This section determines, by r2SCAN calculations in the unnamed plane-wave code, the biaxial strain in the (001) plane for which the density of ZrRu (CsCl type) is 9.004 g/cm³, within 0.040 g/cm³. Results may be obtained at -3, -1.5, 0, +1.5 and +3 %, but not at intermediate or other settings.

At 0 %, the first run yields 9.220 g/cm³.

At this stage the result was too high. It is known that stretching a crystal usually lowers its density. Accordingly, the search moved to +1.5 %, where the calculated value was 9.031 g/cm³. This satisfies the tolerance. In total the search comprised two runs.